**A target maximum atomic spin moment among crystals of space group R3m**

The search covers 9 crystals of space group R3m. For each candidate, the unnamed code calculates the maximum atomic spin moment with PBE. The target is 4.372 μB, with a tolerance of 0.080 μB. The following table lists the volume per atom of each candidate. These values come from earlier calculations.

\begin{tabular}{lr}
\hline
candidate & volume per atom (Å³) \\
\hline
MnGaInO4 & 12.507 \\
CrAgSe2 & 21.449 \\
MnCrCd2Pt2 & 20.567 \\
MnCdTe2 & 34.027 \\
Fe3GeSn & 14.982 \\
CrAgTe2 & 26.495 \\
CrAgS2 & 18.453 \\
Nb4CrCN4 & 10.534 \\
Ta3AlCo8 & 12.465 \\
\hline
\end{tabular}

For crystals of space group R3m, earlier results show a trend. Where the volume per atom is larger, the maximum atomic spin moment is mostly larger. The choice of candidates follows this trend. The first candidate is CrAgS2. Its maximum atomic spin moment comes out as 2.672 μB. The value falls short of the target. A crystal with a larger volume per atom is chosen next: CrAgTe2, at 26.495 Å³. It gives 3.040 μB. Since the value is too low, the next crystal needs a larger volume per atom. MnCdTe2 has a volume per atom of 34.027 Å³. Its calculated value is 4.318 μB. Its result matches the target of 4.372 μB within the tolerance. This crystal is the one sought.